We are given 11 crystals of three elements. We look for one whose band gap equals 1.74 eV to within 0.20 eV. Each candidate is calculated separately with HSE06@PBE in GPAW 26.7.0. The crystal structures were relaxed beforehand with PBEsol.

The following table lists the mean atomic mass of each candidate, which is known beforehand.

<table>
<tr><th>candidate</th><th>structure</th><th>mean atomic mass (u)</th></tr>
<tr><td>MgHgSe2</td><td>R3m</td><td>95.7</td></tr>
<tr><td>MgSiN2</td><td>I-42d</td><td>20.1</td></tr>
<tr><td>YClO</td><td>P4/nmm</td><td>46.8</td></tr>
<tr><td>MgZn5Se6</td><td>R3</td><td>68.8</td></tr>
<tr><td>LaYTe3</td><td>P3m1</td><td>122.1</td></tr>
<tr><td>CdZnS2</td><td>R3m</td><td>60.5</td></tr>
<tr><td>Ga2CS</td><td>R3m</td><td>45.9</td></tr>
<tr><td>MgSiO3</td><td>Imm2</td><td>20.1</td></tr>
<tr><td>RbLiSe2</td><td>P6_3/mmc</td><td>62.6</td></tr>
<tr><td>ZrHfO4</td><td>Cmmm</td><td>55.6</td></tr>
<tr><td>AlGaS3</td><td>Pmn2_1</td><td>38.6</td></tr>
</table>

Earlier results give us a guide for crystals of three elements. In them, the mean atomic mass and the band gap mostly move in opposite directions. So a higher mean atomic mass points to a smaller band gap.

First we take ZrHfO4. Its band gap is 5.67 eV. Too high. Next comes LaYTe3, with a higher mean atomic mass of 122.1 u. It yields 1.31 eV. We are below the target. We therefore move to a lower mean atomic mass. The candidate MgHgSe2 has 95.7 u and gives 1.08 eV. The result for MgHgSe2 moved away from the target. This goes against the rule of thumb. Clearly the mean atomic mass is not all that counts. We continue the search. We are below the target. We therefore move to a lower mean atomic mass. The candidate RbLiSe2 has 62.6 u and gives 1.80 eV. This is within the tolerance. So this crystal is the one we were looking for.